### InAu9Sn2 (P2): volume per atom as controlled by biaxial strain in the (001) plane

Target: a volume per atom of 19.186 Å³ ± 0.010 Å³ for InAu9Sn2 (P2). The setting varied is biaxial strain in the (001) plane, and each run is an r2SCAN calculation in VASP. The available settings are limited to 0, +1.2, +2.4 and +3.6 %.

The search begins at 0 %, which yields 18.898 Å³. It is known that stretching a crystal usually gives it more volume. As the value at this point was too low, +2.4 % was chosen next and returned 19.054 Å³.

The last two runs, joined by a straight line, point to about +4.4 %. Taking the nearest available setting, +3.6 %, gives 19.191 Å³. That lies close enough to 19.186 Å³, and the search stops after three runs.

The table below lists every run described above, in the order in which they were carried out.

```json
[
  {"strain (%)": 0, "volume per atom (Å³)": 18.898},
  {"strain (%)": 2.4, "volume per atom (Å³)": 19.054},
  {"strain (%)": 3.6, "volume per atom (Å³)": 19.191}
]
```